The target is a Poisson's ratio of 0.271 for InP (zinc blende), with a tolerance of 0.002. The setting varied is the share of In replaced by Ga. Each run uses PET-OMat-S in UPET. Runs were possible only at the settings 0, 25, 50, 75 and 100 %.

The starting point is 50 %. It gives 0.265. The target is higher than this. A second point at 0 % is taken to find the direction. It returns 0.276.

The last two runs suggest, on a straight line, a setting of about 23 %. The closest available choice is 25 %, which gives 0.272. This value meets the target of 0.271 within the tolerance. The search is complete.

Each run mentioned so far appears in the table below. Rows follow the order in which the runs were made.

| share replaced (%) | Poisson's ratio |
|---|---|
| 50 | 0.265 |
| 0 | 0.276 |
| 25 | 0.272 |